### Search over share of Ge replaced by Sn for a chosen lattice parameter c of GeS2 (I-42d)

The lattice parameter c of GeS2 (I-42d) was to be brought to 9.9088 Å, within 0.0400 Å, by choosing the share of Ge replaced by Sn. Each run used r2SCAN in the unnamed code. Runs were possible only at 0, 25, 50, 75 and 100 %.

The first run, at 50 %, gave 9.3980 Å. Too low, but one point did not fix the direction. A second run at 25 % gave 9.1704 Å.

The value went the wrong way. The run at 75 %, on the other side, gave 9.5868 Å. The direction was right, the step too small. The next run, at 100 %, gave 9.8950 Å. This was close enough to 9.9088 Å to end the search. In total it took four runs.